Candidates from a set of 10 films that contain oxygen are calculated in turn, with rSCAN in VASP 6.6.1, until one has an electron affinity within 0.09 eV of 2.09 eV. The crystal structures were relaxed beforehand with PBEsol.

Values of the band gap from earlier calculations are given below for all candidates.

| candidate | crystal structure | film | band gap (eV) |
|---|---|---|---|
| Ga3InO6(100) | – | 12 Å, In at the surface | 2.704 |
| Sc2SnO5(001) | – | 10 Å, O at the surface | 3.885 |
| ZrO2(110) | I4_1/amd | 7.1 Å | 3.788 |
| HfO2(101) | P4_2/nmc | 11.7 Å | 4.729 |
| Ba3In2O6(101) | I4/mmm | 12.3 Å | 1.395 |
| Ca2MgO3(001) | – | 14 Å, Mg at the surface | 3.485 |
| HfTiO4(100) | C2/m | 15.1 Å | 2.555 |
| LiAlO2(11-20) | R-3m | 7.0 Å | 3.850 |
| TiSiO4(001) | P2_1 | 4.8 Å | 1.209 |
| Li2HfO3(010) | C2/c | 13.4 Å | 3.639 |

Earlier results for films that contain oxygen show that those with a larger band gap mostly have a smaller electron affinity. This guides the choice.

For the first candidate, Ca2MgO3(001), the calculated electron affinity is 2.35 eV. The value lies above the target. Next comes ZrO2(110), which has a larger band gap, namely 3.788 eV, and gives 2.41 eV. The value for ZrO2(110) went against the rule of thumb, away from the target. This shows that the band gap does not account for everything. The search carries on. A value above the target calls for a larger band gap. The choice is Sc2SnO5(001), whose band gap is 3.885 eV, and its result is 1.83 eV. The value lies below the target. Next comes LiAlO2(11-20), which has a smaller band gap, namely 3.850 eV, and gives 2.13 eV. The target was 2.09 eV. This crystal meets it within the tolerance, so the search stops here.